**Matching a required surface energy within a set of films with (11-20) faces**

Out of 12 films with (11-20) faces, the search looks for one with a surface energy of 0.75 J/m² ± 0.10 J/m². Each candidate is calculated in turn with LDA in VASP. The mean nearest-neighbour distance of each candidate is known from earlier calculations and is listed below.

| candidate | crystal structure | film | mean nearest-neighbour distance (Å) |
|---|---|---|---|
| LuCoTeSe(11-20) | P3m1 | 3.7 Å | 2.45 |
| Al5Ni2Cu2Pt(11-20) | P3m1 | 6.0 Å | 2.40 |
| TaNbN2(11-20) | P-6m2 | 8.8 Å | 2.13 |
| Mg4Se3S(11-20) | R3m | 10.3 Å | 2.46 |
| ScAlN2(11-20) | P-6m2 | 7.0 Å | 1.95 |
| Al3CoAu(11-20) | P3m1 | 4.1 Å | 2.43 |
| NaSnP(11-20) | P6_3mc | 3.8 Å | 2.57 |
| GaInSb2(11-20) | R3m | 4.4 Å | 2.63 |
| La2AlGaO6(11-20) | R-3 | 8.1 Å | 1.96 |
| HfNbCN(11-20) | R3m | 4.7 Å | 2.14 |
| Al2BiAs(11-20) | R3m | 4.2 Å | 2.47 |
| MgZnO2(11-20) | R-3m | 5.9 Å | 1.98 |

In earlier results for films with (11-20) faces, the surface energy was mostly lower when the mean nearest-neighbour distance was larger. This tendency is used to select among the candidates.

Calculated first, TaNbN2(11-20) has a surface energy of 3.51 J/m². To bring the result down, a crystal with a larger mean nearest-neighbour distance is chosen, namely NaSnP(11-20) at 2.57 Å, and it yields 0.60 J/m². On a straight line through the last two points, the target corresponds to a mean nearest-neighbour distance of approximately 2.55 Å. The nearest remaining crystal, Al2BiAs(11-20) (2.47 Å), gives 0.52 J/m². For Al2BiAs(11-20), the value departed from the target against expectation, which indicates that the mean nearest-neighbour distance is not the only relevant factor. Since the result is below target, Al3CoAu(11-20) is chosen for its smaller mean nearest-neighbour distance of 2.43 Å. It gives 1.68 J/m². The value is above the target. Next comes a crystal with a larger mean nearest-neighbour distance: Mg4Se3S(11-20), at 2.46 Å. Its result is 0.60 J/m². Too low, so the search moves to a smaller mean nearest-neighbour distance. LuCoTeSe(11-20), with 2.45 Å, gives 0.73 J/m². As the result falls within the tolerance, this crystal is the one the search was for.